For EuAl9Co2 (P6/mmm), I want to know at which strain along [1-100] under uniaxial stress the mean nearest-neighbour distance equals 2.5126 Å to within 0.0007 Å. I run VASP with PBE at a series of settings to find out. I can only run calculations at the following settings: 0, +1.5, +3 and +4.5 %.

I started at 0 %, which gives 2.5103 Å. The value so far was too low. Since stretching a crystal usually moves its atoms apart, I moved to +1.5 %, on the side this points to, and obtained 2.5140 Å. I end this search without a setting that fits. The results for the neighbouring settings 0 % and +1.5 % lie on either side of 2.5126 Å, yet both fall outside the tolerance. I report +1.5 % as the closest, with 2.5140 Å, and note that a straight line between the two results would reach the target at about +0.9 %.